The aim is to find which of 12 gallium-doped crystals has a maximum gap near the Fermi level of 3.21 eV, within 0.10 eV. The maximum gap near the Fermi level is calculated with LDA in VASP 6.6.1, one candidate at a time. The change in volume per atom of each candidate is already known from earlier calculations and is listed in the table below.

\begin{tabular}{lrrr}
\hline
candidate & crystal structure & defect & change in volume (\%) \\
\hline
Si3Ge3N8 & P-6 & Ga-doped, cell of 28 atoms & 2.235 \\
Mg3Zn2O5 & C2/m & Ga-doped, cell of 30 atoms & 1.838 \\
Sc2AlN3 & Cmcm & Ga-doped, cell of 24 atoms & 0.786 \\
Cd8Se3S5 & Pm & Ga-doped, cell of 32 atoms & -0.223 \\
Al4InSbAs4 & Imm2 & Ga-doped, cell of 30 atoms & -0.144 \\
MgHgS2 & R3m & Ga-doped, cell of 28 atoms & 0.557 \\
TiSiO4 & Cmmm & Ga-doped, cell of 24 atoms & -0.322 \\
GeSn3O8 & Immm & Ga-doped, cell of 24 atoms & -1.732 \\
ScAlO3 & R3c & Ga-doped, cell of 40 atoms & 1.193 \\
Si3N4 & I-43d & Ga-doped, cell of 28 atoms & 1.995 \\
ZnCdSeS & P3m1 & Ga-doped, cell of 36 atoms & -0.137 \\
Al2CdS4 & I-4 & Ga-doped, cell of 35 atoms & 0.019 \\
\hline
\end{tabular}

In earlier results for gallium-doped crystals, candidates with a larger change in volume per atom have mostly had a larger maximum gap near the Fermi level. This is used here to narrow the choice.

The first calculation, for Ga-doped Al2CdS4, yields a maximum gap near the Fermi level of 2.83 eV. Since the last result is too low, Ga-doped MgHgS2 is chosen next for its larger change in volume per atom of 0.557 %. The calculation gives 0.54 eV. The result for Ga-doped MgHgS2 went in the opposite direction to what the rule of thumb suggests, so the change in volume per atom is not the whole story. We go on with the search. To raise the value toward the target, we move to a larger change in volume per atom with Ga-doped Si3Ge3N8, whose change in volume per atom is 2.235 %. Its result is 3.23 eV. That value is close enough to the target of 3.21 eV, so this crystal is the one sought.